We look among 12 crystals of space group P4/nmm for one whose maximum zone-centre phonon frequency without LO shift equals 124.09 cm⁻¹ to within 30.00 cm⁻¹. Each candidate in turn receives a SevenNet-0 calculation in SevenNet. The starting point is the bulk modulus of each candidate, which earlier calculations supply as follows.

| candidate | bulk modulus (GPa) |
|---|---|
| BaSrHfTiO6 | 162.50 |
| YScN2 | 180.81 |
| ZrCoBC | 227.99 |
| ScInN2 | 180.42 |
| BaZnNF | 63.28 |
| CoNiPt | 252.07 |
| ThSbSe | 72.18 |
| BaSrHfSnO6 | 150.69 |
| LaCrPO | 59.04 |
| WO3 | 191.23 |
| CoPdGe | 162.94 |
| InAuBi | 48.71 |

Earlier results for crystals of space group P4/nmm show that those with a higher bulk modulus mostly have a higher maximum zone-centre phonon frequency without LO shift. This guides the choice of candidates.

We begin with ZrCoBC, which gives 1016.27 cm⁻¹.

The value lies above the target. We therefore choose InAuBi, with a lower bulk modulus of 48.71 GPa, and obtain 106.83 cm⁻¹.

Here the result agrees with the target of 124.09 cm⁻¹, which identifies this crystal as the one sought.